The task is to find, among 10 crystals of four elements, a crystal with a band gap of 0.54 eV, give or take 0.07 eV. We compute the candidates one by one with LDA in GPAW 26.7.0. All crystal structures had been relaxed with PBEsol before these calculations. The table lists the known mean atomic mass of every candidate.

```
candidate	mean atomic mass (u)
Ta2Nb3MoC6 (P3m1)	67.4
ZrNi2PtSi4 (Pm)	64.5
ZnCd5SeS5 (P3m1)	72.2
Zn2CdSeS2 (Imm2)	64.4
ScGaIn2N4 (Cm)	50.0
Li2LuYF8 (I-4)	35.8
NbAlPb2O6 (P4/mmm)	63.0
Ag2Pb2TeC (P-6m2)	128.3
BaCaTi2O6 (Fm-3m)	36.9
LiCuAgS2 (C2/m)	48.5
```

Earlier results for crystals of four elements show that a higher mean atomic mass mostly goes with a smaller band gap. This guides the choice.

We start with Li2LuYF8, which gives 7.19 eV. Since the result is too high, the next candidate has a higher mean atomic mass: Ag2Pb2TeC, at 128.3 u, giving 0.00 eV. Since the result is too low, the next candidate has a lower mean atomic mass: ZnCd5SeS5, at 72.2 u, giving 0.57 eV. That matches 0.54 eV. The search ends after three runs.